Sought is the strain along [010] under uniaxial stress at which NaCo5O3F5 (Cm) has a density of 4.450 g/cm³, within 0.005 g/cm³. Calculations with SevenNet-0 in SevenNet 0.13.0 are used. Only -3, -1.5, 0, +1.5 and +3 % are supported as settings for new runs.

The calculation at 0 % yields 4.488 g/cm³. It is known that stretching a crystal usually lowers its density. With the current value too high, +1.5 % was therefore chosen next, and 4.466 g/cm³ was obtained.

A straight line through the last two runs reaches the target at about +2.6 %. The nearest available setting is +3 %, which gives 4.447 g/cm³. With this, 4.450 g/cm³ is matched within the tolerance after three runs, and the search is closed.